### Searching among crystals of four elements for a given formation energy

One at a time, 12 crystals of four elements are calculated with PBEsol in Quantum ESPRESSO until one has a formation energy of -1.8866 eV/atom, within 0.1000 eV/atom.

For each candidate, the mean nearest-neighbour distance is known from earlier calculations:

```
candidate             mean nearest-neighbour distance (Å)
Al6CoNiRu (P3m1)                                     2.44
Ca2TiMoO6 (P4/mmm)                                   2.07
Ti2AlBiO6 (R3)                                       1.97
GaAuTeSe (R3m)                                       2.50
YScGaN3 (P3m1)                                       2.24
TaAlCoRu (P4mm)                                      2.59
TiWSeS (P3m1)                                        2.45
La2CuAgSe4 (Pma2)                                    2.60
LaGeNO2 (I2_12_12_1)                                 2.04
Sc6TiAlN8 (Fm-3m)                                    2.19
Li2CdGeTe4 (I-42m)                                   2.65
BaSc2Si2O8 (P-3)                                     1.76
```

The choice is guided by earlier results for crystals of four elements: where the mean nearest-neighbour distance is larger, the formation energy is mostly higher as well.

1. The first candidate is Ti2AlBiO6, with a formation energy of -2.4521 eV/atom.
2. The value is too low, so Ca2TiMoO6 is tried next for its larger mean nearest-neighbour distance of 2.07 Å. It gives -2.8201 eV/atom.
3. The step to Ca2TiMoO6 went away from the target despite the rule of thumb. Since the mean nearest-neighbour distance is not all that counts, the search goes on. To bring the value up, the next candidate has a larger mean nearest-neighbour distance: YScGaN3 (2.24 Å). The result is -1.3034 eV/atom.
4. By a straight line through the last two points, the target lies at a mean nearest-neighbour distance near 2.17 Å. The closest candidate left, Sc6TiAlN8 at 2.19 Å, yields -1.9400 eV/atom.

This crystal is the one looked for, found after four runs.